### A search of crystals that contain carbon for a chosen density

Which of 10 crystals that contain carbon comes to a density of 12.9 g/cm³, give or take 0.3 g/cm³? To find out, PBE calculations in GPAW are run for one candidate at a time. The following table lists the candidates with the mean atomic mass of each, taken as known.

| candidate | structure | mean atomic mass (u) |
|---|---|---|
| HfTaC2 | Cm | 95.9 |
| Si3Ge2C5 | P3m1 | 29.0 |
| V4InC3 | P6_3/mmc | 44.3 |
| Hf6TaC7 | C2/m | 95.4 |
| Si2Ge3Sn2C | Fmm2 | 65.4 |
| NbW2Mo3C6 | P3m1 | 68.4 |
| TaNb4C2N3 | Pm | 61.9 |
| SiC | wurtzite | 20.0 |
| SiGe2C | P-4m2 | 46.3 |
| ZrTa2C3 | P-3m1 | 81.5 |

Within crystals that contain carbon, previous results suggest that a higher mean atomic mass usually comes with a higher density, so the mean atomic mass serves as a guide.

The first candidate is Si2Ge3Sn2C, with a calculated density of 5.0 g/cm³. As the result is too low, the search moves to a higher mean atomic mass and takes HfTaC2 (95.9 u), which comes out at 13.4 g/cm³. A straight line through the last two results puts the target at a mean atomic mass of about 94.1 u. Of the candidates left, Hf6TaC7 comes nearest, at 95.4 u, and gives 12.8 g/cm³. This meets the target of 12.9 g/cm³ within the tolerance, so this crystal is the match, after three runs.